This search looks for a crystal among 10 crystals of space group Amm2 that contain phosphorus whose minimum direct gap comes to 2.079 eV, to within 0.090 eV. Each is calculated in turn with HSE06@PBE in GPAW. Geometry came from a prior r2SCAN relaxation.

The table lists the known mean atomic mass of each candidate.

| candidate | mean atomic mass (u) |
|---|---|
| SnP2H5CI3 | 48 |
| MgSiP2O8 | 20 |
| Al4As3P | 45 |
| PbP2H5CI3 | 56 |
| Al8As5P3 | 43 |
| Ga8As5P3 | 64 |
| GaIn3P4 | 67 |
| Li5PS4Cl2 | 22 |
| AlGa3As3P | 61 |
| GeP2H5CI3 | 44 |

Earlier results for crystals of space group Amm2 that contain phosphorus show that a higher mean atomic mass mostly comes with a smaller minimum direct gap. This guides the choice of candidate.

1. The first crystal calculated is SnP2H5CI3, with a minimum direct gap of 1.933 eV.
2. Result too low. Next candidate GeP2H5CI3, mean atomic mass 44 u, lower than before. Result 1.984 eV.
3. The result is below target, so Al8As5P3, with a lower mean atomic mass of 43 u, is next. It gives 2.100 eV.

This crystal is the one the search was looking for.